The task was to find the strain along [1-100] under uniaxial stress that brought the density of YSc2N3 (P-3m1) to 4.866 g/cm³, within 0.005 g/cm³. Calculations were done with PBE in GPAW. The available runs covered -1.6, -0.8, 0, +0.8 and +1.6 % and no other settings.

A first run at 0 % gave 4.890 g/cm³. So far the value had been too high. As stretching a crystal usually lowers its density, the search continued at +0.8 %, where the result was 4.867 g/cm³. That result lay close enough to the target of 4.866 g/cm³, so no further runs were made.